### Progress on matching a set electron affinity among films with (010) faces that contain carbon

Using PBE in GPAW 26.7.0, we searched among 10 films with (010) faces that contain carbon for one whose electron affinity is 4.35 eV, allowing a deviation of 0.04 eV, and calculated the candidates one by one. The table below lists the mean nearest-neighbour distance of the candidates, taken from calculations carried out earlier.

```
candidate        crystal structure    film  mean nearest-neighbour distance (Å)
Si3Ge3SnC(010)                  Cm   3.8 Å                                2.141
KYC4(010)                     C2/m   9.7 Å                                1.749
Si6GeC(010)                     Cm   3.7 Å                                2.068
Si3GeC4(010)                    Cm   4.3 Å                                1.717
Si2Ge2SnC(010)                  Cm   7.4 Å                                2.102
LiBC5(010)                    Amm2  11.5 Å                                1.528
Si2GeC(010)                     Cm   6.9 Å                                1.989
SiGe2C3(010)                    Cm   6.4 Å                                1.717
Si3Ge5C2(010)                   Cm   3.7 Å                                2.073
HfTi2Si3C6(010)                 Cm  14.5 Å                                1.927
```

Among films with (010) faces that contain carbon, a larger mean nearest-neighbour distance has generally gone together with a smaller electron affinity in earlier results, so the search was steered accordingly.

We began with Si3Ge3SnC(010) and obtained an electron affinity of 4.18 eV. This is too low, so we turned next to a crystal with a smaller mean nearest-neighbour distance, namely Si3Ge5C2(010), whose mean nearest-neighbour distance is 2.073 Å. It gave 4.30 eV. Drawing a straight line through the two most recent results points to a mean nearest-neighbour distance of roughly 2.045 Å. Among the candidates left, Si6GeC(010) lies closest, at 2.068 Å, and its calculation returned 4.36 eV. The search therefore stopped with this crystal as the one being looked for.